The basal-plane Drude plasma energy of In (I4/mmm) should come to 11.12 eV, within 0.04 eV. I searched for the pressure that does this, using PBE in GPAW. The calculations can only be done at 0, 1, 2, 3 and 4 GPa, so those are the values to pick from.

First I tried 3 GPa. The result was 11.04 eV.
The value was too low. With one point I didn't know the direction, so I tried 2 GPa. That gave 10.81 eV.
The result moved the wrong way. So the next run was at 4 GPa, on the other side. It gave 11.22 eV.
The search ends without a match. The target of 11.12 eV lies between the results for 3 GPa and 4 GPa, which are neighbouring settings. Both miss the tolerance. 3 GPa comes closest, with 11.04 eV. A line between the two points gives about 3.4 GPa.